For KLaZr2O6 (I-42m), the biaxial strain in the (001) plane giving an in-plane stress of 3.10 GPa, within 0.60 GPa, was sought. The runs used SevenNet-l3i5 in SevenNet 0.13.0. Runs were available for -2.4, -1.2, +1.2 and +2.4 %, and only for these.

At −2.4 %, the starting point, the result was −6.45 GPa. −1.2 % was run next and gave −3.16 GPa. It lay on the side indicated by physics, since more stretching needs more tensile stress and the value so far had been too low. From the last two runs, a linear estimate placed the target near +1.1 %. Since +1.2 % was the closest available setting, it was used, giving 3.01 GPa. This was within the tolerance, and the search ended after three runs.